Problem: at which biaxial strain in the (001) plane does the band gap of Ba2HfTiO6 (P4/mmm) reach 2.15 eV, within 0.01 eV? Calculations with PBE in VASP answer this. The calculations are restricted to the settings -0.75, 0, +0.75 and +1.5 %.

A first calculation at +0.75 % returns 2.19 eV. Since the value exceeds the target and one run gives no direction, the next run is at +1.5 %. The result is 2.14 eV.

The tolerance is met, so no further run is needed. By interpolation between the runs, 2.15 eV lies at about +1.350 %.